Among 10 crystals that contain gallium, one with a band gap of 3.03 eV, within 0.09 eV, is sought. Calculations use WC in GPAW 26.7.0, one candidate per run. Geometries come from an earlier relaxation with r2SCAN. Each candidate's mean atomic mass is known in advance:

```
candidate           mean atomic mass (u)
Ga2SbP (P-4m2)                     73.05
AlGa3Cd2S8 (C2)                    51.25
SrGa2Ge2O8 (P-3)                   38.49
Al2GaInSb4 (P-4m2)                 90.69
Al2GaAs3 (I-4m2)                   58.08
Ga3In2Sb5 (Imm2)                  104.76
Ga2SbAs (Pmn2_1)                   84.03
AlGaInAs3 (Cm)                     72.72
SrCaGaSbO6 (I-4)                   41.52
Ga3InN4 (Cm)                       47.50
```

Earlier results for crystals that contain gallium show that those with a higher mean atomic mass mostly have a smaller band gap. This guides the choice of the next candidate.

Starting with Ga3InN4, the calculated band gap is 0.99 eV. To raise the value, SrGa2Ge2O8 (mean atomic mass 38.49 u, so lower) is tried: 3.07 eV. With this result inside the tolerance, this crystal is the answer. The search ends.